Selecting from crystals of space group P3m1 by elastic constant C44

Calculations with PET-OMAD-S in UPET were made, one candidate at a time, to find which of 11 crystals of space group P3m1 reached an elastic constant C44 of 187.20 GPa, within 2.00 GPa. The table below lists the volume per atom of the candidates, as obtained in earlier calculations.

| candidate | volume per atom (Å³) |
|---|---|
| AlGaIn4As6 | 26.428 |
| MgCd2SeS2 | 25.134 |
| Si5Ge4Sn3 | 24.172 |
| Si3Sn | 23.247 |
| HfTaWN3 | 10.551 |
| Ti3AlN4 | 11.505 |
| Si2SnPb | 28.150 |
| HfSiGeC | 17.737 |
| Al6AsP5 | 20.848 |
| Zn2Cd4Te3Se3 | 29.108 |
| InCuAu2Sn | 19.370 |

In selecting candidates, I relied on the trend found earlier for crystals of space group P3m1: those with a larger volume per atom mostly showed a lower elastic constant C44.

The calculation for Si3Sn, the first candidate, gave 30.23 GPa. The result was too low. A candidate with a smaller volume per atom was therefore chosen, HfTaWN3 at 10.551 Å³, and it gave 187.26 GPa. This was the crystal that had been sought, and the search ended there.